Selection of a crystal with a prescribed band gap from crystals that contain germanium

The aim is to identify, among 9 crystals that contain germanium, a crystal whose band gap is 1.71 eV to within 0.10 eV. Candidates are calculated one after another with PBEsol using Quantum ESPRESSO. The crystal structures were relaxed beforehand with r2SCAN. For every candidate, the mean atomic mass is available in advance, as shown here.

```
candidate	structure	mean atomic mass (u)
Pd2SiGe	Pmc2_1	78.39
In2SiGeO7	Cm	40.21
GeO2	C222_1	34.88
Ge3N2O3	Cmc2_1	36.74
SiGeSnS6	Cc	45.75
Nb2GeC	R-3m	67.61
Si3Ge2Sn3PbC3	Cm	69.07
SiGe3	R3m	61.49
VMoSi2Ge2	F222	58.05
```

The choice of candidate is guided by earlier results for crystals that contain germanium: where the mean atomic mass is higher, the band gap is mostly smaller.

Nb2GeC is taken first. Its band gap comes out as 0.00 eV.

Too low, so the search moves to a lower mean atomic mass. SiGeSnS6, with 45.75 u, gives 1.70 eV.

This value lies within the tolerance, which identifies the crystal sought. The search stops after two runs.